Tuning the biaxial strain in the (0001) plane to reach a chosen density of states near the Fermi level for RuMo (WC type)

For RuMo (WC type), the question was which biaxial strain in the (0001) plane would bring the density of states near the Fermi level to 1.084 states/eV per atom, within 0.010 states/eV per atom. Runs with PBEsol in GPAW were made to settle it. Calculations were limited to the settings -1.2, 0, +1.2 and +2.4 %.

The first run, at 0 %, gave 0.897 states/eV per atom.

Too low, but one run alone did not reveal which way to move. A run at -1.2 % followed and gave 0.840 states/eV per atom.

That step moved away from the target, so we turned to +1.2 %, on the other side, and obtained 0.975 states/eV per atom.

Drawing a straight line through the last two results, we estimated the target at about +3.1 %. We ran at +2.4 %, the nearest available setting, and obtained 1.086 states/eV per atom.

This fell within the tolerance, so the search was complete after four runs.

For reference, the runs were tabulated as follows, in the sequence in which they were performed.

| strain (%) | DOS within 0.2 eV of the Fermi level (states/eV per atom) |
|---|---|
| 0 | 0.897 |
| -1.2 | 0.840 |
| 1.2 | 0.975 |
| 2.4 | 1.086 |